## Finding the thickness of a film with (110) faces that gives ZnSe (zinc blende) a chosen ionisation energy

We seek the thickness of a film with (110) faces at which ZnSe (zinc blende) has an ionisation energy of 6.37 eV, to within 0.01 eV, and determine it with HSE06@PBE calculations in GPAW 26.7.0. A word on the structures: they were relaxed with PBEsol before the calculations reported here. Only a discrete set of settings can be examined here, namely 4, 8, 12 and 15.9 Å.

The search starts at 4 Å, where the calculation gives 6.47 eV. A value that is too high at the very edge of the range leaves only one side to search. Of the settings on that side, 12 Å comes next. It gives 6.34 eV.

With the target between the values at 4 Å and 12 Å, the next step is 8 Å, lying between these two. It yields 6.37 eV. The result meets the target of 6.37 eV within the tolerance, which ends the search after three runs.